At which biaxial strain in the (001) plane does the minimum direct gap of KNbO3 (cubic perovskite) reach 2.53 eV, within 0.01 eV? I ran r2SCAN calculations in VASP to find out. Before these calculations, the structures had been relaxed with PBEsol. The settings we could run are -2, -1, 0, +1 and +2 %. Nothing in between was computed.

Starting at 0 % gives 2.64 eV.
Above target. To see which way to go, the next run is at +2 %, with 2.53 eV.
Close enough to the target of 2.53 eV. Done after two runs.